The search covers 15 crystals that contain zinc, looking for a formation energy of -2.25 eV/atom within 0.08 eV/atom, and each candidate is calculated individually with MACE-MPA-0 in MACE. Earlier calculations already give the mean nearest-neighbour distance for every candidate, as listed here:

| candidate | structure | mean nearest-neighbour distance (Å) |
|---|---|---|
| Zn3AsP | Pmm2 | 2.5009 |
| ZnAu2Sn2Pb | R3m | 2.8217 |
| Zn6CuO7 | R3m | 1.9962 |
| CaZnO2 | R-3m | 2.2647 |
| ZnHgSe2 | R3m | 2.5464 |
| ZnCdGe2O6 | R3 | 1.9492 |
| TiZnN2 | I-42d | 1.9677 |
| Zn2CrTe3 | Imm2 | 2.6924 |
| Mg2ZnHgO4 | P4/mmm | 2.2561 |
| HfZn2O4 | spinel | 2.0271 |
| V4ZnC3 | P6_3/mmc | 2.1222 |
| Zn4SiSnO8 | P2/m | 1.9393 |
| Zn3Cd | Pmm2 | 2.7661 |
| ZnAl4Ni | I422 | 2.5442 |
| Zn2Cd3O5 | R-3m | 2.2672 |

Among crystals that contain zinc, earlier results indicate that a larger mean nearest-neighbour distance usually goes with a higher formation energy. That trend is used to guide the search.

The search begins with Mg2ZnHgO4, for which the formation energy is -1.66 eV/atom.

The result is too high, so a crystal whose mean nearest-neighbour distance is smaller comes next. That is HfZn2O4 (2.0271 Å), which gives -2.29 eV/atom.

This is the crystal we were looking for, so the search stops here.